Finding a chosen median optical transition energy in one of the crystals that contain vanadium

Which of 8 crystals that contain vanadium has a median optical transition energy of 2.45 eV, within 0.20 eV? The median optical transition energy is calculated for one candidate at a time, with PBEsol in VASP 6.6.1. For each candidate, the minimum direct gap is already known from earlier calculations. The values are:

```
candidate  structure  minimum direct gap (eV)
VCuO3            R-3                     0.69
VTlF8           Amm2                     2.04
Lu2NbVO8          C2                     2.61
VAgO3            R-3                     1.39
CaNbVO6           Cm                     2.60
VAuO3            R-3                     0.44
V2MoO8          Cmm2                     1.20
LiVO3            R-3                     2.60
```

Guide for this search: among crystals that contain vanadium, those with a larger minimum direct gap mostly have a higher median optical transition energy. This comes from earlier results.

The first candidate is Lu2NbVO8. Its median optical transition energy comes out as 7.02 eV. That is too high. Next comes a crystal with a smaller minimum direct gap: VAuO3, at 0.44 eV. It gives 2.34 eV. This is the crystal the search was for. The search ends.